I wanted to find, among 14 silver-doped crystals, one with a substitution energy of 8.24 eV give or take 0.30 eV. Each candidate was calculated in turn with PBEsol in VASP.

From earlier calculations I already had the distance to the site's neighbours of each candidate:

```
candidate  crystal structure                                                                defect  mean distance to neighbours (Å)
Cu3AsS4                P-43m                                            Ag-doped, cell of 32 atoms                           2.4459
PdSe2                   Pa-3                                            Ag-doped, cell of 24 atoms                           2.7003
TiSiO4                  P321                                            Ag-doped, cell of 36 atoms                           2.0164
Cs2HgS2                 Pbam                                            Ag-doped, cell of 30 atoms                           2.2737
KMgF3       cubic perovskite                                            Ag-doped, cell of 35 atoms                           2.7945
Al2CdSO3                R-3m                                            Ag-doped, cell of 28 atoms                           2.2183
MgSiN2                Pna2_1                                            Ag-doped, cell of 32 atoms                           2.2340
MnO                     R-3m  Ag-doped, −3.6% biaxial strain in the (0001) plane, cell of 28 atoms                           2.4179
MgF2                P4_2/mnm   Ag-doped, −2.4% biaxial strain in the (001) plane, cell of 24 atoms                           2.1656
PtRu                    R-3m    Ag-doped, +1% biaxial strain in the (0001) plane, cell of 32 atoms                           2.7875
NiCuSi          half-Heusler                                            Ag-doped, cell of 24 atoms                           2.4154
MgScGaO4                 R3m                                            Ag-doped, cell of 28 atoms                           2.1717
Ba2ZrNbO6             P4/mmm                                            Ag-doped, cell of 40 atoms                           2.9813
GaInPt          half-Heusler                                            Ag-doped, cell of 24 atoms                           2.6921
```

I chose the next candidate using a trend from earlier results: for silver-doped crystals, a larger distance to the site's neighbours mostly means a lower substitution energy.

First I calculated Ag-doped Ba2ZrNbO6 and got 4.95 eV. To bring the value up, Ag-doped PdSe2 is chosen for its smaller distance to the site's neighbours (2.7003 Å). Result: 0.74 eV. That result for Ag-doped PdSe2 goes against the trend, so the distance to the site's neighbours alone doesn't decide it. I continued from this point. To bring the value up, Ag-doped TiSiO4 is chosen for its smaller distance to the site's neighbours (2.0164 Å). Result: 12.35 eV. Linearly, the last two results point to a distance to the site's neighbours of about 2.2585 Å. The nearest remaining crystal is Ag-doped Cs2HgS2 with 2.2737 Å. It comes out at 1.32 eV. The straight line through the last two points hits the target around a distance to the site's neighbours of 2.1123 Å. Ag-doped MgF2 is closest among the rest, with 2.1656 Å, and gives 8.13 eV. So this is the crystal I was looking for.